SnO (single layer): tuning the film height through the biaxial strain in its plane

For SnO (single layer), the film height depends on the biaxial strain in its plane. The aim is a film height of 2.251 Å, within 0.009 Å. We calculate it with SevenNet-0 in SevenNet. Only the settings 0, +1.5, +3 and +6 % can be computed. Values between them are not available.

At +1.5 %, the starting point, the value is 2.290 Å. The result lies too high. A single run cannot tell us the direction. A second run at 0 % gives 2.328 Å. A linear estimate from the last two results points to about +3.0 %. We take the closest setting, +3 %, and obtain 2.248 Å. That value falls within the tolerance, and the search stops here.